# Screening point defects in crystals that contain arsenic for a target change in volume per atom

Among 10 point defects in crystals that contain arsenic, we look for a change in volume per atom of 0.98 %, allowing 0.09 %. Candidates are calculated one after another with PET-MAD-S 1.6 in UPET 0.3.1. Earlier calculations give the distance to the site's neighbours of each candidate, listed below.

\begin{tabular}{lrrr}
\hline
candidate & crystal structure & defect & mean distance to neighbours (Å) \\
\hline
Nb2AsP & Cm & 8.33\% Hf & 2.631 \\
Al4BSbAs4 & Cm & 25\% Zn & 2.446 \\
In4As3P & Cmm2 & 8.33\% Sn & 2.747 \\
Ga3AlAs4 & Amm2 & 6.25\% Si & 2.389 \\
OsAsP & Pmn2\_1 & S-doped, cell of 24 atoms & 2.407 \\
Al3InSb2AsP & Pmm2 & S-doped, cell of 32 atoms & 2.543 \\
Al3Ga3Sb4As2 & Cm & 12.5\% Sn & 2.589 \\
Al3As2P & Imm2 & Te-doped, cell of 30 atoms & 2.679 \\
AlGa3SbAs3 & Amm2 & Cd-doped, cell of 32 atoms & 2.621 \\
Ga4As3N & P-43m & P-doped, cell of 32 atoms & 2.361 \\
\hline
\end{tabular}

Earlier results for point defects in crystals that contain arsenic show that those with a larger distance to the site's neighbours mostly have a larger change in volume per atom, which guides our choice among them.

1. The first candidate is Ga3AlAs4 with 6.25% Si, with a change in volume per atom of -0.19 %.
2. Since the value falls short, we try S-doped Al3InSb2AsP, whose distance to the site's neighbours is larger at 2.543 Å. It gives -0.47 %.
3. The result for S-doped Al3InSb2AsP moved away from the target, against the rule of thumb, so the distance to the site's neighbours is not all that counts. We continue the search. Since the value falls short, we try In4As3P with 8.33% Sn, whose distance to the site's neighbours is larger at 2.747 Å. It gives 1.44 %.
4. Fitting a straight line to the last two results gives a distance to the site's neighbours near 2.698 Å. Running Te-doped Al3As2P, at 2.679 Å, yields 1.80 %.
5. For Te-doped Al3As2P, the value went the wrong way despite its distance to the site's neighbours, which shows that other factors matter too. The search goes on. To bring the value down, the search moves to a smaller distance to the site's neighbours and takes Cd-doped AlGa3SbAs3 (2.621 Å), which gives 1.02 %.

The search ends here, since this crystal is the one that matches 0.98 %.